### Selecting one of the crystals that contain bromine by minimum direct gap

Which of 10 crystals that contain bromine has a minimum direct gap of 4.5 eV, within 0.1 eV? I calculated the minimum direct gap with PBE in GPAW 26.7.0, one candidate at a time. I start from the mean nearest-neighbour distances obtained in earlier calculations, which the table below gives for each candidate.

| candidate | structure | mean nearest-neighbour distance (Å) |
|---|---|---|
| RbAuBr3 | C2/m | 2.6993 |
| KTlBr2 | P-3m1 | 3.3613 |
| GaCuAsBr | R3m | 2.4252 |
| Na4Br3Cl | Pm-3m | 2.9773 |
| K4Br3Cl | Pm-3m | 3.3060 |
| CsRbSnBr6 | F-43m | 2.9375 |
| LiAgBrCl | P4/mmm | 2.7972 |
| Li4Br3Cl | Pm-3m | 2.7149 |
| Cs2BrCl | P4mm | 3.7058 |
| Cs4HBr2F | Cmmm | 3.1732 |

I relied on a trend seen in earlier results for crystals that contain bromine: where the mean nearest-neighbour distance is larger, the minimum direct gap is mostly larger as well. A first run for Na4Br3Cl gives 4.3 eV. Since the result is too low, the next candidate has a larger mean nearest-neighbour distance. I chose Cs4HBr2F (3.1732 Å), which gives 3.4 eV. Here the result for Cs4HBr2F went against the rule of thumb, away from the target. Since the mean nearest-neighbour distance does not settle it, the search continues. Since the result is too low, the next candidate has a larger mean nearest-neighbour distance. I chose KTlBr2 (3.3613 Å), which gives 3.2 eV. The result for KTlBr2 moved away from the target, against the rule of thumb, so the mean nearest-neighbour distance is not all that counts. I continue the search. Since the result is too low, the next candidate has a larger mean nearest-neighbour distance. I chose Cs2BrCl (3.7058 Å), which gives 4.4 eV. This crystal is the one I was looking for.